This part of the work searches over biaxial strain in the (001) plane for LiMnO2 (P-1) until its mean nearest-neighbour distance matches 1.936 Å to within 0.001 Å, using PBE calculations in VASP 6.6.1. Only -4.5, -3, -1.5 and 0 % are open to us as settings for the runs.

The first run, at 0 %, gives 1.957 Å. Our current value is too high, and stretching a crystal usually moves its atoms apart. That tells us which side to search, so the next setting was -3 %, giving 1.942 Å.

A straight line through the last two runs reaches the target at about -4.2 %. The nearest setting we can use is -4.5 %, which gives 1.936 Å. With that inside the tolerance, we can stop. The search used three runs altogether.